## Determination of the shear strain between [110] and [001] that gives GaN (zinc blende) a prescribed maximum zone-centre phonon frequency without LO shift

The maximum zone-centre phonon frequency without LO shift of GaN (zinc blende) depends on the shear strain between [110] and [001]. The setting at which it reaches 546.44 cm⁻¹, within 0.60 cm⁻¹, is located here by calculations with PBEsol in VASP 6.6.1. Calculations can be performed only at the following settings: 0, +1.5, +3 and +4.5 %.

A first calculation at +3 % yields 542.98 cm⁻¹.

The result lies below the target. To establish which way to move, a second run is made at +1.5 %, yielding 538.94 cm⁻¹.

On a linear estimate from the preceding two runs, the target should be met near +4.3 %. The next run is at +4.5 %, the nearest setting available, and gives 546.80 cm⁻¹.

This result agrees with the target of 546.44 cm⁻¹ within the tolerance, and the search ends after three runs.